So, for PbTe (rock salt): which biaxial strain in the (110) plane brings its mean nearest-neighbour distance to 3.23 Å, to within 0.01 Å? We'll work it out with PBE, using Quantum ESPRESSO 7.5. The runs are limited to -1.5, -1, -0.5 and 0 %, with nothing in between.

At 0 %, the result is 3.28 Å. We know that stretching a crystal usually moves its atoms apart. With the current value too high, the sensible next step is -1 %, and that gives 3.25 Å. From a straight line through the last two runs, the target should be around -1.67 %. We run at -1.5 %, the nearest available setting, and get 3.23 Å. This result meets the target within the tolerance, and with three runs made, we're finished.